# Selecting from films that contain tin by work function

Using LDA in Quantum ESPRESSO, we calculate the work function of 9 films that contain tin one at a time until one comes to 4.67 eV, within 0.02 eV.

Earlier calculations give the following values of mean nearest-neighbour distance for the candidates.

| candidate | crystal structure | film | mean nearest-neighbour distance (Å) |
|---|---|---|---|
| Cu3Pt3Ge2Sn4(10-10) | – | 11 Å, Ge at the surface | 2.5652 |
| CuPtSn2(10-10) | – | 11 Å, Sn at the surface | 2.6155 |
| AgAu2Sn(11-20) | P-6m2 | 4.2 Å | 2.6839 |
| CuSn(10-10) | NiAs type | 14.1 Å | 2.5375 |
| Sn2AsI(11-20) | R-3m | 6.4 Å | 2.8782 |
| Cu3Pt3Si2Sn4(10-10) | – | 11 Å, Si at the surface | 2.5252 |
| RhSn(001) | P2_13 | 5.1 Å | 2.6038 |
| YSn3(111) | Cu3Au type | 13.3 Å | 3.1134 |
| Ag2PdSn(100) | Pmmn | 9.3 Å | 2.7356 |

The choice is guided by what earlier results show for films that contain tin, namely that a larger mean nearest-neighbour distance mostly comes with a smaller work function.

1. The first candidate is CuPtSn2(10-10), with a work function of 4.62 eV.
2. The result lies below the target. We therefore move to Cu3Pt3Ge2Sn4(10-10), with a smaller mean nearest-neighbour distance of 2.5652 Å, and obtain 4.82 eV.
3. Fitting a straight line to the last two results gives a mean nearest-neighbour distance of about 2.6029 Å for the target. The best match left is RhSn(001), with 2.6038 Å, and it gives 4.67 eV.

Since the result lies within the tolerance, this is the crystal sought and no further candidates need checking.